This search looks among 12 crystals with the half-Heusler structure for one with a maximum zone-centre phonon frequency without LO shift of 309 cm⁻¹, within 6 cm⁻¹. Candidates are calculated one by one with PET-OMAD-S in UPET. Earlier calculations report the volume per atom for all candidates. The values are collected in the following table.

| candidate | volume per atom (Å³) |
|---|---|
| LiGaGe | 17.450 |
| LiMgN | 10.249 |
| ZrCoAs | 16.103 |
| SrClF | 22.307 |
| ScNiBi | 19.518 |
| AlCuGe | 16.463 |
| ZrPdSi | 18.279 |
| YGaPb | 26.847 |
| NaSrSb | 35.997 |
| HfNiSi | 15.676 |
| MgAuSn | 21.967 |
| LiAlSn | 21.602 |

Among crystals with the half-Heusler structure, a larger volume per atom mostly goes with a lower maximum zone-centre phonon frequency without LO shift. This follows from earlier results and guides the search.

1. The search begins with AlCuGe. Its maximum zone-centre phonon frequency without LO shift is 268 cm⁻¹.
2. Too low. A crystal with a smaller volume per atom is next. HfNiSi has 15.676 Å³ and gives 305 cm⁻¹.

This crystal is the one we looked for. The search ends here.